Which of 14 crystals of four elements has a transverse speed of sound of 3.940 km/s, within 0.100 km/s? We calculate the transverse speed of sound for one candidate at a time, with PET-OMat-S in UPET. The mean atomic mass of each candidate is already known:

| candidate | structure | mean atomic mass (u) |
|---|---|---|
| TaSi2BiO8 | I-4m2 | 48 |
| Nb3Co3Si2Ge | P-6 | 65 |
| Al3Ga3Bi2N4 | Cm | 64 |
| CrCuAsI | R3m | 79 |
| AlGa4AsP4 | Imm2 | 50 |
| TaNb2WMo | Amm2 | 129 |
| Fe4Co2SiGe | Pmn2_1 | 55 |
| Zr2CrMo5N8 | P2/m | 52 |
| Ti3Co3Si2Ge | P-62m | 50 |
| Zn6Te3SeS2 | P31m | 77 |
| Al3GaIn2P6 | P3m1 | 47 |
| Ti4Co7Si3Ge3 | R3m | 53 |
| GaInSbN | P3m1 | 80 |
| YScAl2N4 | R3m | 30 |

Earlier results show that for crystals of four elements the mean atomic mass and the transverse speed of sound mostly move in opposite directions: a higher mean atomic mass, a lower transverse speed of sound. The choice follows this rule.

Run 1, Zr2CrMo5N8: 4.560 km/s. This is too high, so next is a crystal with a higher mean atomic mass: Nb3Co3Si2Ge, with 65 u. It gives 3.415 km/s. Linear estimate from the last two results: mean atomic mass about 59 u. Nearest remaining: Fe4Co2SiGe, with 55 u, giving 3.370 km/s. Fe4Co2SiGe breaks the rule of thumb, moving the result away from the target. So mean atomic mass is not all that counts, and the search goes on. Since the value is too low, we pick Ti4Co7Si3Ge3, whose mean atomic mass is lower at 53 u. The result is 3.928 km/s. The target of 3.940 km/s is met, and the search ends with this crystal.